Among 10 crystals that contain vanadium, we looked for a crystal with a transverse speed of sound of 1.56 km/s, within 0.07 km/s. Each candidate was calculated separately with PET-OMat-S in UPET.

For each candidate, the volume per atom was available from previous calculations. These values are listed here.

```
candidate	volume per atom (Å³)
Ti2V2Si3Ge (Pm)	14.38
VW3 (Cmmm)	15.52
V6CoRh (Pm-3)	13.11
ScVC2 (R-3m)	10.55
VOsSb (half-Heusler)	18.78
VW2N3 (Amm2)	9.83
VPdPt (Fmm2)	14.57
V2NiRuSi2 (R3m)	14.61
ZrTaV2Si8 (C222)	14.30
VRuSi (P-62m)	13.67
```

For crystals that contain vanadium, earlier results had shown that the volume per atom and the transverse speed of sound mostly moved in opposite directions, with a larger volume per atom giving a lower transverse speed of sound. We relied on this when choosing. First, V6CoRh was calculated, giving a transverse speed of sound of 3.56 km/s. Because the last result was too high, VOsSb, with a larger volume per atom of 18.78 Å³, was calculated next and gave 1.53 km/s. With this result close enough to 1.56 km/s, the search among the crystals was complete.